Screening of crystals that contain cadmium for mean nearest-neighbour distance

The search seeks, among 12 crystals that contain cadmium, one with a mean nearest-neighbour distance of 2.84 Å to within 0.02 Å, calculating each candidate in turn with mBEEF in VASP.

Each candidate's mean atomic mass, known in advance, is given below.

\begin{tabular}{lr}
\hline
candidate & mean atomic mass (u) \\
\hline
AlCd2AgO4 (I-42m) & 53.0 \\
CdSiAsP (I2\_12\_12\_1) & 61.6 \\
CdTe (zinc blende) & 120.0 \\
CdSe (wurtzite) & 95.7 \\
Al2CdTe4 (P-42m) & 96.7 \\
Cd2Ag3BiO6 (C2/m) & 71.1 \\
CdS (P6\_3mc) & 72.2 \\
CdCu2SiSe2S2 (Fmm2) & 61.2 \\
Cd2SiSnP4 (I-4) & 61.9 \\
ZnCdTe2 (P-4m2) & 108.2 \\
CdWS4 (I4\_1/a) & 70.7 \\
CdS (zinc blende) & 72.2 \\
\hline
\end{tabular}

Among crystals that contain cadmium, a higher mean atomic mass has mostly gone with a larger mean nearest-neighbour distance in earlier results. The choice of candidates follows this rule. For CdSiAsP, the first candidate, the mean nearest-neighbour distance comes out as 2.37 Å. Since the value is too low, Al2CdTe4 follows, with its higher mean atomic mass of 96.7 u. The result is 2.67 Å. From the last two results, a linear estimate gives a mean atomic mass of about 116.6 u. The closest candidate left is CdTe (120.0 u), which gives 2.84 Å. This crystal meets the criterion, and the search concludes after three runs.